### Matching a target minimum direct gap among crystals of space group Imm2

Using RPBE in SIESTA, we calculate the minimum direct gap of 9 crystals of space group Imm2 one after another until one reaches 4.1 eV within 0.1 eV. All crystal structures are relaxed beforehand with PBE.

Each candidate's mean atomic mass, known in advance, appears in the table below.

```
candidate      mean atomic mass (u)
SrHfAl2O6                      41.6
ScPb2AsO6                      63.0
Mg2ZnCd4HgTe8                 111.6
HfAl2PbO6                      53.6
ScPb2BiO6                      76.4
Al4GaAs5                       55.2
BaSrZr2O6                      50.3
Al5As4P                        46.6
ScPb2SbO6                      67.7
```

The choice follows a trend from earlier results for crystals of space group Imm2: those with a higher mean atomic mass mostly show a smaller minimum direct gap. The search begins with Al5As4P, which yields 1.6 eV. To bring the value up, we select SrHfAl2O6, whose mean atomic mass of 41.6 u is lower, and obtain 4.1 eV. This crystal is the one sought, and the search ends.